How to find the isotropic strain that gives Pt (Pm-3m) a wanted volume per atom

We want to find the isotropic strain at which Pt (Pm-3m) has a volume per atom of 17.16 Å³, allowing 0.08 Å³ either way. Each run is a calculation with PBE in the unnamed code. Runs are available at -1.76, 0, +0.91 and +1.34 % and at no other settings.

A first calculation at 0 % yields 18.07 Å³. A value that is too high can be corrected with some basic physics: a stretched lattice has more volume per atom. So we move to -1.76 %. This gives 17.16 Å³. We are now close enough to the target of 17.16 Å³, and the search is complete after two runs.